At which pressure does the lattice parameter c of GeO2 (rutile) reach 2.8956 Å, within 0.0010 Å? This was determined with PBE calculations in ABINIT. Only the settings 0, 4, 8 and 12 GPa were accessible in the calculations.

At 0 GPa, the initial value is 2.9113 Å.

It is known that pressure usually shortens the lattice parameters. With the current value too high, 4 GPa is chosen next and yields 2.9035 Å.

From a straight line through the two most recent results, the target should be met at roughly 8.1 GPa. At 8 GPa, the nearest available setting, the result is 2.8957 Å.

This lies within the tolerance, so the search ends here.